We seek a crystal among 10 crystals that contain niobium with a band gap of 5.08 eV, within 0.20 eV. The band gap is computed for one candidate at a time. The calculations use B3LYP in VASP 6.6.1. A separate relaxation with PBE gave the crystal structures. The following table shows the mean atomic mass for each candidate. These values are known in advance.

\begin{tabular}{lrr}
\hline
candidate & structure & mean atomic mass (u) \\
\hline
K2TaNbO6 & Fm-3m & 44.80 \\
Na2TaNbO6 & Fm-3m & 41.58 \\
LuNbO4 & P-4m2 & 55.31 \\
NbPO5 & P4/nmm & 29.12 \\
NbAlO4 & P-4m2 & 30.65 \\
NbCuO3 & R-3c & 40.89 \\
Na2TaNbO6 & C2 & 41.58 \\
Na2TaNbO6 & P4/mmm & 41.58 \\
NaLiTaNbO6 & C2 & 39.98 \\
NbTe4 & P4/mcc & 120.66 \\
\hline
\end{tabular}

The choice rests on earlier results for crystals that contain niobium. There, a higher mean atomic mass mostly comes with a smaller band gap. The first candidate is LuNbO4. Its band gap comes out as 3.28 eV. The value is too low. We choose NbPO5, whose mean atomic mass is lower, at 29.12 u. It returns 5.10 eV. This crystal is the one we were looking for. The search ends.